Finding the strain along [010] under uniaxial stress that gives Cs2Tl2Br3Cl3 (Fmm2) its wanted band gap

The task: find the strain along [010] under uniaxial stress that gives Cs2Tl2Br3Cl3 (Fmm2) a band gap of 0.213 eV, within 0.010 eV. We use PBEsol in VASP. Only the settings -1.6, -0.8, 0, +0.8 and +1.6 % are available for a run, and the search stays within them.

The search begins at 0 %, which gives 0.362 eV.

This is too high, and a single run does not show which way to go. A second run at -1.6 % gives 0.214 eV. The search ends here, since the result matches 0.213 eV within the tolerance.